Target: a volume per atom of 20.0 Å³, within 0.3 Å³. Candidates: 11 crystals of three elements. Method: PET-OMat-S in UPET, one candidate per run.

Known values of the mean atomic mass for all candidates are given in the following table.

| candidate | structure | mean atomic mass (u) |
|---|---|---|
| Nb2GaC | P6_3/mmc | 67 |
| Ta3NbAl8 | P3m1 | 71 |
| La2In8Rh | P4/mmm | 118 |
| TiAl5Cu | P4/mmm | 35 |
| NbVN | P3m1 | 53 |
| TaMnSi4 | C2/m | 58 |
| Zn2FeW | P4/mmm | 93 |
| NaFeF3 | Cmcm | 27 |
| MnFe3N | Pm-3m | 47 |
| Ba3GeO5 | I4/mcm | 63 |
| BaHfN2 | R3m | 86 |

The selection uses a trend from earlier results for crystals of three elements: where the mean atomic mass is higher, the volume per atom is mostly larger.

First run: Ta3NbAl8, with a volume per atom of 15.8 Å³. Since the value is below the target, BaHfN2 is chosen next for its higher mean atomic mass of 86 u. It yields 20.2 Å³. This meets the target of 20.0 Å³, so the search ends with this crystal after two runs.